Which of 10 crystals that contain oxygen has an effective hole mass of 2.4 mₑ, within 0.1 mₑ? We calculate the effective hole mass for one candidate at a time, with PBE+D3 in SIESTA 5.4.2. The table below lists the band gap of every candidate, taken from earlier calculations.

```
candidate          band gap (eV)
SiGeAs2O (P2_1)              0.6
BaO2 (I4/mmm)                2.4
SiCO4 (C222_1)               6.5
Ba5CdO6 (Pmmm)               1.4
AlP3O9 (Cc)                  5.7
CaCdC2O6 (R-3)               3.5
MgZnSn2O6 (R3)               1.7
SrCaSn2O6 (Fm-3m)            0.8
LiAuO (I4/mmm)               0.9
In2Ag3BiO6 (C2/m)            1.7
```

We can use a trend from earlier results: in crystals that contain oxygen, a larger band gap usually comes with a larger effective hole mass.

Starting with Ba5CdO6, we get an effective hole mass of 0.9 mₑ.

Too low. We pick a crystal with a larger band gap, CaCdC2O6 (3.5 eV), and get 2.0 mₑ.

That is too low, so the next crystal should have a larger band gap: AlP3O9, with 5.7 eV. It gives 4.3 mₑ.

The search ends here without a match. From the results so far and the search rule, the crystal we want should have a band gap between 3.5 eV and 5.7 eV, but none of the untried candidates falls in that range. The closest result was that of CaCdC2O6, at 2.0 mₑ.